I looked for the biaxial strain in the (0001) plane that gives Hf2Be2AlSb (P-6m2) a mean nearest-neighbour distance of 2.4885 Å, allowing 0.0030 Å either way. The calculations use PET-OMAD-S in UPET 0.3.1. The available runs cover -1.6, -0.8, 0, +0.8 and +1.6 % and nothing in between.

At -0.8 % the result is 2.4615 Å. At this point the value was too low, and it is known that stretching a crystal usually moves its atoms apart. Following that, I tried 0 %, which gave 2.4757 Å. Drawing a straight line through the last two results puts the target at about +0.72 %. At +0.8 %, the nearest setting I can use, the result is 2.4877 Å. This lies close enough to the target of 2.4885 Å, and I stopped after three runs.